Among 13 crystals that contain bromine, I looked for one with a shear modulus of 19.10 GPa (within 0.60 GPa), calculating candidates one by one with PBEsol in GPAW. The table below gives the volume per atom of the candidates, taken from earlier calculations.

| candidate | volume per atom (Å³) |
|---|---|
| KTlBr2 (P-3m1) | 35.2 |
| Li6IBrCl4 (Cmmm) | 18.8 |
| CsBr (rock salt) | 46.7 |
| CsGeBr3 (R3m) | 32.9 |
| BaNa2BrN (P4/mmm) | 24.5 |
| RbCdBr3 (cubic perovskite) | 32.4 |
| HfTiBr6 (Fm-3m) | 34.7 |
| Tl2IBr (P4/mmm) | 38.3 |
| MnInBr3 (R3m) | 29.1 |
| CsScBr3 (cubic perovskite) | 30.6 |
| RbK5Br6 (C2/m) | 35.8 |
| CsGeI2Br (P4/mmm) | 37.8 |
| Cu2BrCl (P-4m2) | 20.3 |

Among crystals that contain bromine, a larger volume per atom has generally gone together with a lower shear modulus in earlier results. The selection here is guided accordingly. Starting with CsScBr3, the result is 17.65 GPa. Since the result is below the target, I chose a crystal with a smaller volume per atom, namely MnInBr3 (29.1 Å³), which gave 12.13 GPa. The rule of thumb failed for MnInBr3, whose result lies further from the target. Clearly the volume per atom is not the only influence. Since the result is below the target, I chose a crystal with a smaller volume per atom, namely Cu2BrCl (20.3 Å³), which gave 11.26 GPa. This result for Cu2BrCl runs against the expected trend, so the volume per atom cannot be relied on entirely. Since the result is below the target, I chose a crystal with a smaller volume per atom, namely Li6IBrCl4 (18.8 Å³), which gave 19.35 GPa. This is the crystal in question, and the search ends after four runs.